This search covers 10 films with (100) faces that contain sulfur. The target is a surface energy of 0.73 J/m², within 0.01 J/m². Stillinger-Weber calculations in LAMMPS are run for one candidate at a time.

For each candidate, the mean nearest-neighbour distance is already available from earlier calculations. These values are collected in the following table.

\begin{tabular}{lrrr}
\hline
candidate & crystal structure & film & mean nearest-neighbour distance (Å) \\
\hline
Zn4CdS5(100) & I-4m2 & 7.8 Å & 2.3571 \\
Cd2HgSe2S(100) & Imm2 & 8.5 Å & 2.5751 \\
Zn6TeSe3S2(100) & C2 & 6.0 Å & 2.4112 \\
Zn2SeS(100) & Pmn2\_1 & 7.8 Å & 2.3799 \\
ZnCd2Se2S(100) & I-4m2 & 10.5 Å & 2.4969 \\
ZnCd2SeS2(100) & Imm2 & 8.1 Å & 2.4378 \\
Cd5Te2S3(100) & I-4m2 & 8.8 Å & 2.6057 \\
Cd6TeS5(100) & C2 & 18.9 Å & 2.5490 \\
Zn3Se2S(100) & Cmc2\_1 & 11.7 Å & 2.3925 \\
CdHg4S5(100) & Imm2 & 8.3 Å & 2.5326 \\
\hline
\end{tabular}

Within films with (100) faces that contain sulfur, the mean nearest-neighbour distances and surface energies from earlier results mostly move in opposite directions. A larger mean nearest-neighbour distance thus points to a lower surface energy. This guides which candidate is tried next.

First, Cd6TeS5(100) is calculated. The result is 0.87 J/m². Too high, so we move to a larger mean nearest-neighbour distance. The candidate is Cd5Te2S3(100), at 2.6057 Å. The calculation yields 0.72 J/m². This is the crystal that was looked for. No further candidates need to be checked.